### Biaxial strain in the (001) plane needed for a given volume per atom in ZnCdCu4Sn2S8 (C2)

At which biaxial strain in the (001) plane does the volume per atom of ZnCdCu4Sn2S8 (C2) reach 20.750 Å³, within 0.050 Å³? Calculations with PET-OMat-S in UPET answer this. The runs are limited to -2, -1, 0, +1 and +2 %.

First run: at 0 %, the value is 21.024 Å³.

The value so far is too high. We know that stretching a crystal usually gives it more volume. This points to −1 % as the next setting. It gives 20.780 Å³. The result lies within the tolerance. No further runs are needed.